At which pressure does the maximum zone-centre phonon frequency without LO shift of CdSiN2 (R3m) reach 1112.97 cm⁻¹, within 8.00 cm⁻¹? We answer this with a series of PBE calculations in VASP. Because the runs could be performed only at 0, 4, 8 and 16 GPa, the search for the wanted value is restricted to these settings.

We begin at 0 GPa, which yields 1040.61 cm⁻¹. With the first run at a limit of the range and its value too low, the search could move in one direction only. It turned next to 8 GPa, and the result was 1091.18 cm⁻¹. The direction was right, the distance not yet sufficient, so the next run at 16 GPa gives 1129.13 cm⁻¹. The search ended without a match. The target of 1112.97 cm⁻¹ lies between the results for 8 GPa and 16 GPa, which are adjacent among the available settings, yet both miss it by more than the tolerance. The nearest result is 1129.13 cm⁻¹, for 16 GPa, and linear interpolation places the target at about 12.6 GPa.